To identify which of 11 niobium vacancies in crystals that contain carbon reaches a defect formation energy of 4.14 eV within 0.04 eV, the defect formation energy is calculated candidate by candidate with PET-OMat-S as implemented in UPET. As a starting point, the outward shift of the neighbours of each candidate, as determined in earlier calculations, is shown below.

```
candidate	crystal structure	defect	mean outward shift of neighbours (Å)
Nb2AlC	P6_3/mmc	Nb vacancy, cell of 31 atoms	0.01
Ta3NbC4	Pm-3m	Nb vacancy, cell of 31 atoms	-0.02
Zr2Nb3SiCN3	Cm	Nb vacancy (5-fold site), cell of 29 atoms	0.07
TiNbC	P3m1	Nb vacancy, cell of 26 atoms	0.08
ZrNbC2	R-3m	Nb vacancy, cell of 27 atoms	0.09
NbAlMoC	P-6m2	Nb vacancy, cell of 31 atoms	-0.05
TaNbC	P3m1	Nb vacancy, cell of 26 atoms	0.07
Ta2NbC3	P-3m1	Nb vacancy, cell of 23 atoms	0.02
NbC	rock salt	Nb vacancy, cell of 53 atoms	0.01
Nb2C	CdI2 type	Nb vacancy, −1% biaxial strain in the (0001) plane, cell of 26 atoms	0.03
TiTa2Nb2C5	Cm	Nb vacancy (site 2 of 2), cell of 29 atoms	0.02
```

In earlier results for niobium vacancies in crystals that contain carbon, crystals with a larger outward shift of the neighbours were mostly found to have a higher defect formation energy, and this was taken into account in choosing the next candidate. For the Nb vacancy in Nb2AlC, the first crystal calculated, the defect formation energy comes out as 3.86 eV. To raise the result, a crystal with a larger outward shift of the neighbours is selected: the Nb vacancy in Ta2NbC3 (0.02 Å). Its calculation yields 3.75 eV. The result for the Nb vacancy in Ta2NbC3 moved away from the target, contrary to the rule of thumb, so the outward shift of the neighbours alone does not decide the outcome. The search is nevertheless continued. To raise the result, a crystal with a larger outward shift of the neighbours is selected: the Nb vacancy in Nb2C (0.03 Å). Its calculation yields 4.13 eV. This crystal meets the target within the tolerance and is thus the one being looked for.